**Finding the share of P replaced by N that gives GaP (zinc blende) the wanted density**

Question: which share of P replaced by N brings the density of GaP (zinc blende) to 4.549 g/cm³, within 0.080 g/cm³? We use PBE calculations in Quantum ESPRESSO 7.5 to find out. The available settings are 0, 25, 50, 75 and 100 %. No other values can be used.

We start at 0 %. The result is 4.014 g/cm³.

The first setting was at the edge of the range. Its result is too low. The remaining settings all lie on one side of it. Next comes 25 %, which gives 4.387 g/cm³.

The result moved toward the target but did not reach it. So we go on to 50 % and get 4.805 g/cm³.

No setting meets the tolerance. The neighbouring settings 25 % and 50 % give results on either side of 4.549 g/cm³. The better of the two is 25 %, at 4.387 g/cm³. Linear interpolation puts the target near 35 %.